This search looks for the strain along [010] under uniaxial stress that gives Fe2NiPt (P2/m) a mean nearest-neighbour distance of 2.5952 Å, within 0.0006 Å. All runs use PBE in VASP. The available settings are -1.5, 0, +1.5 and +3 %, and no others can be run.

At 0 %, the first calculation gives 2.5998 Å.

The value is too high, but one run does not show the direction. We try +3 % next and get 2.5937 Å.

The target sits between 0 % and +3 %, so we go to +1.5 % and get 2.5969 Å.

Neither +1.5 % nor +3 % gets within the tolerance, even though the target of 2.5952 Å lies between their results and no other setting sits between them. +3 % comes closest with 2.5937 Å. Drawing a straight line between the two results gives about +2.3 % for the target.